For BaSr2Ti3O9 (P4/mmm), the biaxial strain in the (001) plane is varied until the band gap equals 3.838 eV within 0.004 eV. All runs use GLLB-SC in GPAW. Prior to these calculations, all structures had been relaxed with r2SCAN. Runs can be performed at the following settings only: -1.6, -0.8, 0, +0.8 and +1.6 %.

The search begins at -0.8 %, which gives 3.845 eV.

The result exceeds the target. To learn the direction, a second run is made at -1.6 %. It gives 3.851 eV.

A straight line through the two latest results meets the target at about +0.13 %. The setting 0 % is taken as nearest and gives 3.825 eV.

No available setting satisfies the tolerance. -0.8 % and 0 % are neighbours whose results enclose 3.838 eV, but neither is close enough. -0.8 % is the closest, with 3.845 eV. Linear interpolation between them gives about -0.52 %.